Target density in crystals that contain phosphorus

Among 10 crystals that contain phosphorus, the target is a density of 3.8 g/cm³ to within 0.2 g/cm³. Calculations use WC in ABINIT and treat one candidate at a time. Known values of mean atomic mass for all candidates:

| candidate | mean atomic mass (u) |
|---|---|
| GaBP2 (P3m1) | 36 |
| NbP (rock salt) | 62 |
| Ca3BiP (Pm-3m) | 72 |
| AlB3P4 (P-43m) | 23 |
| AlGa2As2P (P3m1) | 58 |
| BP (zinc blende) | 21 |
| TaNbP2 (Imm2) | 84 |
| AlP (zinc blende) | 29 |
| TaP (I4_1md) | 106 |
| GaAlP2 (P3m1) | 40 |

Earlier results show a trend for crystals that contain phosphorus. Those whose mean atomic mass is higher mostly have a higher density, and this guides the selection.

The first candidate is NbP, with a density of 6.5 g/cm³. The result exceeds the target. Moving to a lower mean atomic mass, we take GaBP2 (36 u), which gives 3.8 g/cm³. The search therefore ends: this is the crystal sought.